We determine at what biaxial strain in the (0001) plane the minimum direct gap of Al2GaInP4 (R3m) comes to 2.365 eV within a tolerance of 0.001 eV. The calculations are carried out with HSE06 in the unnamed plane-wave code. The structures used here were not relaxed in the present calculations but had previously been relaxed with PBEsol. Runs are available at -3, -2, -1 and 0 % and at no other setting.

We begin at 0 %, where the calculation yields 2.224 eV.

The extreme setting used in the first run produced a value that was too low, which leaves only one side of the range open. The run with -1 % follows and gives 2.307 eV.

The linear estimate from the last two runs places the target at roughly -1.7 %, so the next run is made at -2 %, the nearest setting available. It gives 2.365 eV.

With this value inside the tolerance, the search is complete after three runs.

For reference, all runs are summarized below in the order in which they were made.

\begin{tabular}{lr}
\hline
strain (\%) & minimum direct gap (eV) \\
\hline
0 & 2.224 \\
-1 & 2.307 \\
-2 & 2.365 \\
\hline
\end{tabular}